Calculations with r2SCAN+D3(BJ) in the unnamed plane-wave code determine at which biaxial strain in the (0001) plane the maximum zone-centre phonon frequency without LO shift of InSbSe3 (R3m) reaches 215 cm⁻¹, to within 1 cm⁻¹. No setting other than -1.5, -0.75, 0, +0.75 and +1.5 % can be run.

A first calculation at 0 % returns 211 cm⁻¹. This is too low, and a single run does not show which way to go. A second run at +1.5 % gives 204 cm⁻¹. The linear estimate from the last two runs is about -0.86 %. The closest setting available is -0.75 %, which gives 215 cm⁻¹. That result meets the target of 215 cm⁻¹ within the tolerance. The search stops after three runs.